At which strain along [010] under uniaxial stress does the minimum direct gap of WMoO6 (Pm) reach 2.522 eV, to within 0.020 eV? We answer this with rVV10 calculations in VASP 6.6.1. We can run the calculations at -2.4, -1.2, 0, +1.2 and +2.4 %, and at no other settings.

At 0 %, the first result is 2.296 eV. Too low so far, and with one point the direction is unknown. The run at +1.2 % gives 2.172 eV.

A linear estimate from the last two runs puts the target near −2.2 %. We run at −2.4 %, the closest setting available, and get 2.516 eV. That is close enough to the target of 2.522 eV, and the search stops.

All of the runs mentioned so far are collected below in the order they were made.

```
strain (%)	minimum direct gap (eV)
0	2.296
1.2	2.172
-2.4	2.516
```